# Selecting one of the crystals that contain aluminium by its formation energy

We search 10 crystals that contain aluminium for a formation energy of −1.48 eV/atom, within 0.09 eV/atom. Each candidate is calculated in turn with PW91 in SIESTA 5.4.2.

Earlier calculations give the volume per atom for each candidate. These values are listed below.

\begin{tabular}{lrr}
\hline
candidate & structure & volume per atom (Å³) \\
\hline
AlInO3 & Cm & 11.569 \\
AlGaO3 & R3c & 9.427 \\
Al3CuPt & P3m1 & 15.995 \\
AlAgTe2 & I-42d & 31.785 \\
ScZnAlO4 & R3m & 11.118 \\
Al2InSb2As & P3m1 & 30.168 \\
YAlN2 & R-3m & 11.656 \\
TiAl2Rh & P4/mmm & 15.103 \\
HfAlC2 & R-3m & 11.430 \\
Al3AsP2 & Imm2 & 22.041 \\
\hline
\end{tabular}

The choice is guided by earlier results for crystals that contain aluminium. In these, the formation energy is mostly higher where the volume per atom is larger.

AlAgTe2 is calculated first. The formation energy is −0.35 eV/atom.

This is too high. A crystal with a smaller volume per atom is next: Al3AsP2, with 22.041 Å³. It gives −0.63 eV/atom.

The result exceeds the target. We move to TiAl2Rh, with a smaller volume per atom of 15.103 Å³, and get −0.65 eV/atom.

The value is above the target, so we pick a smaller volume per atom. ScZnAlO4 has 11.118 Å³ and gives −2.95 eV/atom.

Linear estimate: a volume per atom of about 13.665 Å³. Nearest candidate left: YAlN2, with 11.656 Å³. Result: −1.51 eV/atom.

This crystal matches the target. No further candidates are needed.